For ScAlO3 (Pnma), the task is to tune the biaxial strain in the (001) plane until the in-plane stress is -9.00 GPa to within 1.00 GPa. The calculations were done with rigid-ion Morse in LAMMPS 22 Jul 2025. Only -2.4, -1.2, +1.2 and +2.4 % are available as settings for the runs, so intermediate values can't be checked directly.

First run: -2.4 %, giving -11.72 GPa. The value so far is too low. Since more stretching needs more tensile stress, the next setting to try is +1.2 %, which gave 5.11 GPa. The results at -2.4 % and +1.2 % bracket the target. Running at -1.2 %, between the two, gives -5.60 GPa. That's where the search stops, with no setting inside the tolerance. The target, -9.00 GPa, lies between what -2.4 % and -1.2 % give, and those two are neighbours. -2.4 % is the closer of the pair at -11.72 GPa, and linear interpolation puts the crossing near -1.9 %.